Finding the strain along [0001] under uniaxial stress that gives In2Bi3Sb (P-6m2) a wanted mean nearest-neighbour distance

We want the mean nearest-neighbour distance of In2Bi3Sb (P-6m2) to be 3.208 Å, within 0.004 Å, and vary the strain along [0001] under uniaxial stress to get there. The calculations use PET-MAD-S 1.6 in UPET 0.3.1. Only the following settings can be run: -4.5, -3, -1.5 and 0 %.

A first calculation at 0 % gives 3.249 Å.

The value so far is too high. Since stretching a crystal usually moves its atoms apart, the next setting should lie on the side that corrects this, so the next run uses −3 %. It gives 3.206 Å.

This is within the tolerance, so the search stops here.